The pressure at which Na2O (antifluorite) has a volume per atom of 14.2 Å³ (tolerance 0.1 Å³) is determined from a series of PET-OMAD-S calculations with UPET. Calculations are available only at 0, 2.5, 5 and 7.5 GPa.

Run 1: 5 GPa, result 13.0 Å³. The result is too low. The next setting, 2.5 GPa, was taken on the side indicated by the fact that pressure lowers the volume per atom. It gave 13.5 Å³. A straight line through the last two runs reaches the target at about -1.0 GPa. The nearest available setting is 0 GPa, which gives 14.2 Å³. This meets the target within the tolerance. No further runs were made.